### Screening crystals that contain mercury for a target volume per atom

We look for a crystal among 10 crystals that contain mercury whose volume per atom is 15.9 Å³, to within 0.5 Å³. Each candidate is calculated in turn with PBE+D3(BJ), using GPAW. To guide the choice, the table below gives the known mean atomic mass of every candidate.

```
candidate    structure  mean atomic mass (u)
HgTe          wurtzite                   164
HgSe       zinc blende                   140
Ga2HgS4            I-4                    67
HgS             P3_221                   116
CdHgAsCl          P3m1                   106
MgHg3S4           Amm2                    94
ZnCdHgS3          P3m1                    79
CdHgI4           P-4m2                   137
Li3Hg            Fm-3m                    55
ZnHg2SeS2        I-4m2                   102
```

In earlier results for crystals that contain mercury, crystals with a higher mean atomic mass were mostly found to have a larger volume per atom. This is taken into account when selecting the next candidate. For CdHgAsCl, the first crystal calculated, the result is 29.9 Å³. To bring the value down, we go to a lower mean atomic mass. The candidate Li3Hg, at 55 u, gives 16.1 Å³. The search is complete after two runs, with this crystal as the result.